**Target maximum atomic spin moment: a search among crystals that contain palladium**

We are looking among 11 crystals that contain palladium for one with a maximum atomic spin moment of 3.215 μB, give or take 0.100 μB. Candidates are calculated one by one with PBE in FLEUR. The geometries were taken as relaxed with PBEsol, a different method from the one used for these results.

From earlier calculations, the candidates have the following values of density of states near the Fermi level:

```
candidate    structure  DOS within 0.2 eV of the Fermi level (states/eV per atom)
FeCoCuPd          Pmmm                                                      0.799
Mn2PdSe2S         P3m1                                                      0.324
MnCoNi5Pd         Pmm2                                                      1.315
MnFe3Pd2Pt2       Pmmm                                                      1.077
NiPd              R-3m                                                      1.528
MnCoCu5Pd         Pmm2                                                      0.617
Ni2PdPt          I-4m2                                                      1.457
FeCo2Pd           P2/m                                                      0.861
VNiPd           P4/nmm                                                      0.994
MnNiPdPt          Pmmm                                                      0.883
Fe2Co3Pd3        P-4m2                                                      0.712
```

For crystals that contain palladium, earlier results point to a trend: as the density of states near the Fermi level goes up, the maximum atomic spin moment mostly goes down. So a higher density of states near the Fermi level suggests a smaller maximum atomic spin moment, and we pick accordingly.

1. The first candidate is FeCoCuPd, and its maximum atomic spin moment comes out at 2.947 μB.
2. We fell short, so the next pick has a lower density of states near the Fermi level. That is Fe2Co3Pd3, with 0.712 states/eV per atom, giving 3.019 μB.
3. The straight line through the two most recent results hits the target at about 0.475 states/eV per atom in density of states near the Fermi level. Nearest remaining is MnCoCu5Pd, at 0.617 states/eV per atom, giving 3.196 μB.

So this is the one, and the search ends here.